We want the band gap of SiC (R3m) at 1.710 eV, within 0.008 eV. Calculations with PBEsol in VASP tell us which strain along [0001] under uniaxial stress achieves this. The answer has to come from a fixed set of settings, because runs are possible only at 0, +1.2, +2.4 and +3.6 %.

A first calculation at 0 % gives 1.874 eV. Our first choice is the setting at one end of the range, and the result is too high. Only one side is left to search. We continue with +1.2 %, which gives 1.826 eV. We fit a straight line to the last two runs and read off about +4.1 %. The run at +3.6 %, nearest to that, gives 1.715 eV. We are now within the tolerance, so no further run is needed. The search takes three runs in total.